A crystal with a prescribed maximum lasting d-shell moment from among crystals of three elements

The question here is which of 13 crystals of three elements has a maximum lasting d-shell moment of 3.828 μB, to within 0.100 μB. I calculated the maximum lasting d-shell moment of the candidates one after another with PBEsol+DMFT, using w2dynamics. For the geometries, I used structures relaxed beforehand with a different method, r2SCAN. The calculations assume a paramagnet at 600 K.

Table 1 lists the maximum instantaneous d-shell moment of each candidate, taken from earlier calculations.

<table>
<tr><th>candidate</th><th>structure</th><th>max. instantaneous moment of a d shell (μB)</th></tr>
<tr><td>Mg3FeO4</td><td>Pm-3m</td><td>3.9</td></tr>
<tr><td>TiGa5Cu2</td><td>I4/mmm</td><td>1.7</td></tr>
<tr><td>Nb2Cu3O8</td><td>P-1</td><td>1.0</td></tr>
<tr><td>GaNi5P</td><td>P4/mmm</td><td>1.0</td></tr>
<tr><td>TaNbW2</td><td>Pmmm</td><td>1.7</td></tr>
<tr><td>TiVO4</td><td>I4_1md</td><td>1.6</td></tr>
<tr><td>Nb2VC3</td><td>P-3m1</td><td>1.8</td></tr>
<tr><td>TiTa3C4</td><td>Pmmm</td><td>1.5</td></tr>
<tr><td>FeNi6Sn</td><td>P4/mmm</td><td>2.8</td></tr>
<tr><td>NiPdGe</td><td>P4/nmm</td><td>1.0</td></tr>
<tr><td>Zn2Ni5Cu</td><td>I4/mmm</td><td>1.0</td></tr>
<tr><td>ScPdAs</td><td>half-Heusler</td><td>0.8</td></tr>
<tr><td>Ti2CuSb3</td><td>P-4m2</td><td>1.7</td></tr>
</table>

Earlier results for crystals of three elements show that those with a larger maximum instantaneous d-shell moment mostly have a larger maximum lasting d-shell moment. I used this trend to guide the choice of candidates. I started the search with Nb2Cu3O8, whose maximum lasting d-shell moment came out as 0.927 μB. The result lies below the target, which calls for a larger maximum instantaneous d-shell moment. I took FeNi6Sn, at 2.8 μB, and its calculation gave 2.596 μB. The value falls short of the target. I therefore chose a candidate with a larger maximum instantaneous d-shell moment, namely Mg3FeO4 (3.9 μB), and obtained 3.830 μB. With this result inside the tolerance, I identified this crystal as the one sought.